### A target formation energy among crystals of space group I4mm

We search 9 crystals of space group I4mm for a formation energy of -0.703 eV/atom, with a tolerance of 0.050 eV/atom. Candidates are calculated one by one using PBE in VASP 6.6.1.

The following table gives the mean nearest-neighbour distance of the candidates, taken from earlier calculations.

```
candidate        mean nearest-neighbour distance (Å)
YSc2In2N5                                      2.281
LaRhSi3                                        2.547
ZrHf2Nb2N5                                     2.232
Al6Ni2PtRh2Ir                                  2.544
Sr4Pd8BiSbAs4P2                                2.705
Zr3Hf3SiN7                                     2.181
PdPt3SiGe3                                     2.523
Co3NiRu                                        2.454
TaNbW3                                         2.775
```

The search is guided by earlier results for crystals of space group I4mm: where the mean nearest-neighbour distance is larger, the formation energy is mostly higher too. First we calculate ZrHf2Nb2N5: the formation energy is -1.471 eV/atom. Since the value is below the target, the next choice is Al6Ni2PtRh2Ir, whose mean nearest-neighbour distance is larger at 2.544 Å. The result is -0.877 eV/atom. Drawing a straight line through the last two results gives a mean nearest-neighbour distance of about 2.635 Å for the target. Next, then, is Sr4Pd8BiSbAs4P2 (2.705 Å), with -0.731 eV/atom. The target is met by Sr4Pd8BiSbAs4P2, with -0.731 eV/atom. This took three runs.